At which biaxial strain in the (10-10) plane does BaAgAs (P6_3/mmc) have a strain normal to the plane of -0.90 %, within 0.20 %? This is determined with PBEsol calculations in ABINIT. The answer must come from runs at -3, -1.5, +1.5 and +3 %, since these are the only settings that can be computed.

Run 1 is at -3 %: 1.84 %. The value is too high. Since a crystal that is stretched in a plane usually gets thinner across it, the next run uses +1.5 %, which gives -0.85 %. With this result inside the tolerance, the search ends. It took two runs.